We want the share of Sr replaced by Ca at which BaSrO2 (P-6m2) has a lattice parameter c of 6.378 Å, within 0.007 Å. The calculations for this are done with SevenNet-0 in SevenNet. The available settings are 0, 33.3, 66.7 and 100 %, and runs can only be done at these values.

For a start, we try 33.3 %, which gives 6.430 Å. The result is too high, but a single run does not show which way to move. A second run at 66.7 % gives 6.381 Å. With 6.381 Å at 66.7 %, we have reached the target of 6.378 Å, after two runs.